Screening crystals of four elements for a chosen minimum direct gap

The task: find which of 17 crystals of four elements reaches a minimum direct gap of 0.32 eV, within 0.03 eV, calculating one candidate at a time with PBE in GPAW. Relaxation of the structures was done separately, with rev-vdW-DF2.

The mean atomic mass of each candidate is already known:

```
candidate,structure,mean atomic mass (u)
MoSiH4N2,Amm2,19.5
WMoTe3S,Pmc2_1,115.8
PdPtSe2S2,P2_1,87.3
PtSnSe3S,Pm,97.1
Mo4Te6SeS,Pm,105.0
SnPbTeSe,Pmn2_1,133.1
SnPbSeS,Amm2,109.2
Pb8TeSe5S2,Pm,140.3
YAl3B2N6,Cm,23.0
Mn2P2Se3S3,R3,50.5
ScGe2SbSe5,P3m1,78.5
PtSnSe3S,C2/m,97.1
GeSnTeSe,Pm,99.5
WMoSe3S,P3m1,91.5
TaPb2SbO6,Pmm2,81.3
WMo3Te5S3,Pm,100.5
Ge3SnSe2S2,Pm,69.8
```

The choice is guided by earlier results for crystals of four elements: where the mean atomic mass is higher, values of minimum direct gap are mostly lower.

Calculated first, GeSnTeSe gives 0.57 eV.

The value is too high, so SnPbTeSe is tried next for its higher mean atomic mass of 133.1 u. It gives 0.59 eV.

The step to SnPbTeSe went away from the target despite the rule of thumb. Since the mean atomic mass is not all that counts, the search goes on. Because the last result is too high, the next choice is Pb8TeSe5S2, a crystal with a higher mean atomic mass (140.3 u). It gives 0.32 eV.

This crystal is the one looked for, found after three runs.